Which of 9 films that contain tellurium reaches an ionisation energy of 5.2 eV, within 0.1 eV? We answer this with PBE in CP2K, calculating one candidate at a time. Earlier calculations give the band gap of each candidate, listed below.

| candidate | crystal structure | film | band gap (eV) |
|---|---|---|---|
| Sb4Te5Se(010) | Cm | 6.3 Å | 0.5 |
| Y2Te2O(11-20) | P-6m2 | 6.0 Å | 0.7 |
| ZnCd3Te2Se2(11-20) | P3m1 | 6.7 Å | 1.8 |
| InAuTe2(11-20) | R3m | 6.9 Å | 0.4 |
| Zn2TeS(110) | – | 9 Å, S at the surface | 1.1 |
| ZnCdTe2(11-20) | P3m1 | 4.5 Å | 2.4 |
| SnPb4Te2Se3(11-20) | R3m | 8.9 Å | 1.0 |
| AlAgTe2(11-20) | R-3m | 8.2 Å | 2.3 |
| LiInTe2(110) | I-42d | 13.8 Å | 1.6 |

This trend holds for films that contain tellurium in earlier results: as the band gap gets larger, the ionisation energy mostly gets higher. It guides which candidate comes next.

For SnPb4Te2Se3(11-20), the first candidate, the calculation yields 4.7 eV.

Too low, so we choose LiInTe2(110), whose band gap is larger at 1.6 eV. Its result is 5.2 eV.

This is the crystal the search looks for, so the search stops.